Here we search for the strain along [110] under uniaxial stress that gives LiZnP (half-Heusler) a minimum direct gap of 1.977 eV, to within 0.008 eV. The calculations are done with SCAN, using GPAW. We cannot choose any setting we like here. The only ones we can run are 0, +0.75, +1.5 and +2.25 %.

As a starting point we choose 0 %, and the calculation gives 2.124 eV. A value that is too high at an extreme setting narrows the search a good deal: only the settings on one side are left. Following this, we move on to +0.75 %. The calculation gives 2.076 eV. A straight line through the last two runs reaches the target at about +2.30 %. The nearest setting available is +2.25 %, and it gives 1.972 eV. This is close enough to the target of 1.977 eV, so the search ends after three runs.